# Search among crystals that contain sulfur for a given band gap

A crystal with a band gap of 1.850 eV (tolerance 0.090 eV) is sought among 9 crystals that contain sulfur. Each candidate is calculated in turn, using HSE06@PBE in GPAW 26.7.0. The calculations used structures previously relaxed with PBEsol. For every candidate the mean atomic mass is known beforehand. It is given below.

| candidate | structure | mean atomic mass (u) |
|---|---|---|
| AlAuS3 | Cc | 64 |
| KLaS2 | R-3m | 61 |
| Zn2CdS3 | P3m1 | 57 |
| Cs2CdSeSO6 | R3m | 53 |
| Mg2HgSeS2 | Imm2 | 65 |
| Al3GaTeSeS2 | P1 | 53 |
| SiS2 | P6_222 | 31 |
| RuSbS | P2_1/c | 85 |
| CaMgS2 | Fd-3m | 32 |

In earlier results for crystals that contain sulfur, the band gap is mostly smaller where the mean atomic mass is higher. This was taken as a guide for the search among crystals that contain sulfur.

Zn2CdS3 is calculated first: 2.553 eV. Too high. Next is Mg2HgSeS2, whose mean atomic mass is higher (65 u). Result: 2.219 eV. Above target, hence a candidate with a higher mean atomic mass: RuSbS (mean atomic mass 85 u) gives 1.593 eV. No untried candidate lies between 65 u and 85 u in mean atomic mass, which is the range indicated for the wanted crystal by the results and the search rule. The search was therefore stopped after three runs. Closest value recorded: 1.593 eV, for RuSbS.